The question is which of 17 crystals that contain silicon has a mean nearest-neighbour distance of 1.80 Å, within 0.03 Å. The mean nearest-neighbour distance is calculated with SevenNet-0 in SevenNet 0.13.0, one candidate at a time.

Below is the mean atomic mass of each candidate, which is known in advance.

| candidate | structure | mean atomic mass (u) |
|---|---|---|
| Ti6Si2B | P-62m | 39 |
| Si5GeSn3C9 | P31m | 38 |
| MoSiN2 | P6_3/mmc | 38 |
| HfCoNiSi2 | I-4m2 | 70 |
| Mg3Ni4Si3 | Pm | 39 |
| SiGe2Sn3O12 | P2 | 40 |
| Zr2TiWSi4 | Pm | 66 |
| WMoSi4 | Imma | 65 |
| NiPdSiGe | P4mm | 66 |
| Ni3PtSiGe3 | Pm | 77 |
| Si2Ge3Sn2C | Pm | 65 |
| SiSnPb2O6 | R-3 | 66 |
| CoNi3Si2Ge2 | Pm | 55 |
| Cd2SiGeP4 | I-4 | 56 |
| Si3Ge2SnN8 | Pm | 33 |
| NaLiAl2Si4O12 | C2 | 19 |
| Si3GeO8 | P-4m2 | 24 |

Among crystals that contain silicon, a higher mean atomic mass mostly goes with a larger mean nearest-neighbour distance, at least in earlier results. That is a useful guide here.

The first candidate is Ni3PtSiGe3, and its mean nearest-neighbour distance comes out as 2.39 Å. Too high. Moving to a lower mean atomic mass, the next candidate is SiGe2Sn3O12 at 40 u, giving 1.78 Å. This crystal matches 1.80 Å within tolerance, which ends the search.